Search among 13 crystals that contain platinum for a Young's modulus of 61.20 GPa within 6.00 GPa, calculating one candidate at a time with SevenNet-l3i5 in SevenNet. The table gives the volume per atom of each candidate, taken from earlier calculations.

\begin{tabular}{lr}
\hline
candidate & volume per atom (Å³) \\
\hline
Al7Co3Ni2Pt2 (P2/m) & 12.65 \\
Co4NiCu2Pt (P2/m) & 11.87 \\
FeNi2Pt (P-6m2) & 12.59 \\
CoNiPtSi6 (Imm2) & 14.00 \\
MnFeNiPt (Pmmm) & 12.68 \\
NiPtSiGe (Pmn2\_1) & 14.65 \\
CoNiPt2Si4 (Pm) & 13.60 \\
Sr2PtSeO6 (C2/m) & 15.36 \\
Nb2NiPtSi2 (P2\_1/m) & 14.56 \\
Co2PdPt (P4mm) & 13.59 \\
AuPt (R-3m) & 16.81 \\
Co3PdPt2 (P4/mmm) & 13.54 \\
Ca2MgPdPt (Imm2) & 22.77 \\
\hline
\end{tabular}

Among crystals that contain platinum, a larger volume per atom has mostly gone with a lower Young's modulus in earlier results. The choice follows this.

1. The first candidate, Co2PdPt, gives 200.47 GPa.
2. This is too high, so a crystal with a larger volume per atom is taken next: AuPt, whose volume per atom is 16.81 Å³. It gives 111.57 GPa.
3. The result is too high, so Ca2MgPdPt follows, its volume per atom larger at 22.77 Å³. Result 62.55 GPa.

It is within tolerance, so this is the crystal sought.